Dependence of the band gap of NaLiCl2 (P4/mmm) on biaxial strain in the (001) plane

The question addressed is at which biaxial strain in the (001) plane the band gap of NaLiCl2 (P4/mmm) comes to 8.31 eV, within 0.01 eV. It is answered with G0W0@PBE calculations in ABINIT. The calculations were performed on structures relaxed in advance with PBE. Runs are possible only at the following settings: -4.5, -3, -1.5 and 0 %.

The first run, at -3 %, gives 8.38 eV.
The value lies above the target. To establish the direction, a further run is made at -1.5 %, which gives 8.31 eV.
The target of 8.31 eV is thereby met within the tolerance. No further runs are needed.